At which strain along [0001] under uniaxial stress does the bulk modulus of Al4C3 (R-3m) reach 161.6 GPa, within 0.6 GPa? Calculations with PBEsol in Quantum ESPRESSO 7.5 answer this. Only the settings 0, +0.8, +1.6 and +2.4 % are available for the runs, so the answer has to be one of these.

The search begins with a run at 0 %, which gives 165.5 GPa. Next comes +1.6 %, which gives 157.7 GPa. It is chosen because the first run, made at the extreme setting, gave a value that was too high, so only settings on the opposite side are left to try. From a straight line through the two latest points, the target should be near +0.80 %. At +0.8 %, the nearest possible setting, we get 161.7 GPa. Since this value lies within the tolerance, no further run is needed.